The aim is to identify, among 10 crystals of space group P3m1, a crystal whose elastic constant C13 is 93.19 GPa to within 4.00 GPa. Candidates are calculated one after another with PBEsol using VASP.

Each candidate's mean nearest-neighbour distance has already been calculated. The values are given in the table below.

| candidate | mean nearest-neighbour distance (Å) |
|---|---|
| ZnCdSeS | 2.441 |
| Zn3CdO4 | 1.988 |
| In4AsP3 | 2.559 |
| Mg3Zn2CdSe6 | 2.511 |
| MgZn2CdSe4 | 2.490 |
| Ga2BSb3 | 2.458 |
| TaWMoN3 | 2.178 |
| TiAlCu | 2.656 |
| TaV2CN2 | 2.093 |
| LaLuO3 | 2.255 |

The choice of candidate is guided by earlier results for crystals of space group P3m1: where the mean nearest-neighbour distance is larger, the elastic constant C13 is mostly lower.

1. The search starts with MgZn2CdSe4, which gives 37.62 GPa.
2. Since the result is below target, LaLuO3 is chosen for its smaller mean nearest-neighbour distance of 2.255 Å. It gives 90.92 GPa.

The result is close enough to 93.19 GPa, so this is the crystal that was looked for. The search took two runs.